### Which of the crystals that contain zinc has the wanted minimum direct gap

We search 13 crystals that contain zinc for a minimum direct gap of 1.55 eV, within 0.10 eV, calculating one candidate at a time with PW91 in GPAW 26.7.0. The geometries come from an earlier relaxation with PBEsol.

The mean atomic mass of each candidate is already known and listed below.

```
candidate    structure  mean atomic mass (u)
MgZn3O4             Pm                  35.6
ZnGa4CdO8        F-43m                  41.8
ZnSi2GeO6           R3                  29.0
Zn3PbTe2Se2         Cm                 102.1
TiZnO3             R3c                  32.2
Zn6Te2SeS3        P3m1                  68.6
MgZn3O4           Amm2                  35.6
Zn2SeS            P3m1                  60.4
ZnS             P6_3mc                  48.7
MgZnO2            R-3m                  30.4
ZnCO3             R-3c                  25.1
Mg3Zn5SeS7        P3m1                  44.0
Zn2TeSe           P3m1                  84.3
```

For crystals that contain zinc, previous calculations show a trend: as the mean atomic mass rises, the minimum direct gap mostly falls. A higher mean atomic mass therefore suggests a smaller minimum direct gap.

We begin with TiZnO3. Its minimum direct gap comes out as 2.94 eV. Too high. The next candidate should have a higher mean atomic mass, so we take Zn2SeS (60.4 u). Its result is 1.43 eV. The result is below the target. We turn to ZnS, whose mean atomic mass is lower at 48.7 u, and obtain 2.23 eV. No crystal meeting the condition was found in three runs. Taken together with the guiding rule, the results narrow the wanted mean atomic mass to the interval between 48.7 u and 60.4 u. The untried candidates all lie outside it, so the search ends. The closest value obtained was 1.43 eV, for Zn2SeS.